Question: which of 12 crystals of space group C2 has a longitudinal speed of sound of 7.31 km/s, within 0.08 km/s? The longitudinal speed of sound is calculated for one candidate at a time with PET-MAD-S 1.6 in UPET. Known volume per atom per candidate, taken from previous calculations:

| candidate | volume per atom (Å³) |
|---|---|
| Ga2Cu2TeS3 | 20.6 |
| Ta4As3P | 16.9 |
| Cd2Si2AsP3 | 21.9 |
| ZrTiSi2Ge2 | 16.3 |
| Ti2Ta2NbVSi12 | 13.9 |
| ZnBeGe2As2P2 | 20.0 |
| ZnAlInTe2S2 | 27.7 |
| Al2GaIn4As7 | 25.9 |
| Cd2Ge2AsP3 | 23.1 |
| Cd2Sn2AsP3 | 26.2 |
| Ti2WMoSi4Ge4 | 14.4 |
| Cd2Ge2As3P | 24.5 |

Among crystals of space group C2, those with a larger volume per atom have mostly had a lower longitudinal speed of sound in earlier results. The choice follows this trend. Run 1: ZnBeGe2As2P2. Result 5.58 km/s. Being below the target, this result points to a crystal with a smaller volume per atom. Ti2Ta2NbVSi12, whose volume per atom is 13.9 Å³, gives 7.33 km/s. This crystal meets the target within tolerance, found after two runs. End of search.